We look among 13 crystals of space group R-3m for one with a maximum atomic spin moment of 5.69 μB, to within 0.20 μB. Each candidate is calculated separately with PBE in VASP. The mean nearest-neighbour distances of the candidates, known from earlier calculations, are as follows:

```
candidate   mean nearest-neighbour distance (Å)
LiCo7O8                                    2.09
Ni3Pd                                      2.50
MnCuTe2                                    2.80
MgFeO2                                     2.12
Al2CoB6                                    1.93
Sm                                         3.77
Co2Ni4Pd                                   2.48
LiErSe2                                    2.84
Li4FeCo3O8                                 1.98
VAuO2                                      2.16
Co3BiO8                                    1.91
NdY                                        3.61
LiDyS2                                     2.73
```

For crystals of space group R-3m, previous results indicate that the maximum atomic spin moment mostly rises with the mean nearest-neighbour distance: a larger mean nearest-neighbour distance tends to mean a larger maximum atomic spin moment. The choice of candidate follows this trend.

The first candidate is NdY, and its maximum atomic spin moment comes out at 3.28 μB. The result falls short, so we pick Sm, with a larger mean nearest-neighbour distance of 3.77 Å. Its result is 5.70 μB. This crystal falls within the tolerance of the target, so the search ends with it.